This example asks at which biaxial strain in the (0001) plane the strain normal to the plane of Ta2C (CdI2 type) equals −0.940 %, to within 0.200 %. We answer it by calculations in SevenNet with SevenNet-0. Calculations are available only at the following settings: -2, -1, +1 and +2 %.

We start at +2 % and obtain −1.844 %. The value so far is too low. Since a crystal that is stretched in a plane usually gets thinner across it, the next setting should lie on the side this indicates, so we try −1 %. It gives 0.926 %. If we draw a straight line through the last two results, it meets the target near +1.0 %. We run at +1 %, the closest setting available, and obtain −0.931 %. This is within the tolerance of the target, so the search ends here.